## Setting the density of MoSiGe (Cmmm) by adjusting the strain along [001] under uniaxial stress

Problem: find the strain along [001] under uniaxial stress for which the density of MoSiGe (Cmmm) is 7.52 g/cm³, within 0.01 g/cm³. Method: calculations with PBE, carried out in GPAW. Only the settings -2.4, -1.2, 0, +1.2 and +2.4 % are available for the runs, so the answer has to be one of these.

The search begins with a run at +2.4 %, which gives 7.39 g/cm³.

The value so far is too low. Since stretching a crystal usually lowers its density, the next setting to try is +1.2 %, which gives 7.45 g/cm³.

A straight line through the last two runs reaches the target at about -0.2 %. The nearest available setting is 0 %, which gives 7.52 g/cm³.

That result is close enough to 7.52 g/cm³, and the search stops after three runs.

Here are all the runs in the sequence in which they were done.

| strain (%) | density (g/cm³) |
|---|---|
| 2.4 | 7.39 |
| 1.2 | 7.45 |
| 0 | 7.52 |